Goal: a maximum zone-centre phonon frequency without LO shift of 494 cm⁻¹ (within 1 cm⁻¹) for CrSi2 (P6_422), to be reached by adjusting the pressure. All runs used PET-OMat-S+D3(BJ) in UPET 0.3.1. Only the settings 0, 1.5, 3 and 4.5 GPa were available for runs.

Started at 0 GPa. Result: 489 cm⁻¹. The result of the first run, made at an end of the range of settings, was too low. That left only the settings on one side. 3 GPa was tried next and gave 500 cm⁻¹. The last two results, joined by a straight line, put the target near 1.4 GPa. The next run was at 1.5 GPa, the closest available, and gave 494 cm⁻¹. The search ended here, since the result was inside the tolerance. Total: three runs.